# The effective electron mass across crystals of space group P3m1: a search for a set value

This search looks for a crystal with an effective electron mass of 0.38 mₑ, within 0.01 mₑ, among 13 crystals of space group P3m1. Each candidate is calculated separately with LDA as implemented in CP2K. Structural relaxation preceded the calculations and was carried out with PBEsol. For each candidate, the minimum direct gap from earlier calculations is given in the following table.

```
candidate    minimum direct gap (eV)
YAl2Ga3N6                        2.2
Y3AlN4                           2.1
ScAl2In3N6                       0.8
Pb6Te2SeS3                       0.7
YAlIn2N4                         0.8
ScGaN2                           2.4
YGa4BN6                          1.8
Al2Ga3InN6                       1.2
Mg2Zn3HgTe6                      0.5
Al2GaP3                          1.9
Y2GaN3                           1.5
SiSnC2                           2.5
MgZnCdS3                         1.1
```

Earlier results show that for crystals of space group P3m1 the effective electron mass is mostly larger when the minimum direct gap is larger. The choice of candidates follows this trend.

The first calculation, for YAl2Ga3N6, gives 0.25 mₑ.

With the value too low, the next choice is SiSnC2, whose minimum direct gap of 2.5 eV is larger. The calculation gives 0.38 mₑ.

This lies within the tolerance, which identifies this crystal as the one sought.